Goal: a maximum zone-centre phonon frequency without LO shift of 701.3 cm⁻¹ ± 5.0 cm⁻¹ for YAgO2 (P6_3/mmc), by varying the pressure. Calculations: r2SCAN, the unnamed code. Only the settings 0, 4, 8, 12 and 16 GPa are available for runs.

A first run at 0 GPa yields 650.2 cm⁻¹. Since the first run, at an end setting, already gave a value that is too low, only one side is left. Next: 4 GPa, giving 677.1 cm⁻¹.

A linear estimate puts the target at about 7.6 GPa, so 8 GPa is next and gives 701.5 cm⁻¹. This matches 701.3 cm⁻¹ within the tolerance. The search ends after three runs.